# Search over biaxial strain in the (001) plane for a target density of states at the Fermi level of Ti2N (I4_1/amd)

Target: a density of states at the Fermi level of 0.41 states/eV per atom (within 0.01 states/eV per atom) for Ti2N (I4_1/amd). The biaxial strain in the (001) plane is varied and each setting is calculated with r2SCAN in the unnamed plane-wave code. The entries for this crystal cover -3, -1.5, 0, +1.5 and +3 % and no other settings.

The first run, at +1.5 %, gives 0.46 states/eV per atom.

This is too high, and one run does not show which way to go, so a second run is made at -1.5 %. It gives 0.37 states/eV per atom.

Drawing a straight line through the last two runs puts the target near -0.2 %. The closest available setting is 0 %, which gives 0.41 states/eV per atom.

With this run the target of 0.41 states/eV per atom is reached within the tolerance, after three runs in all.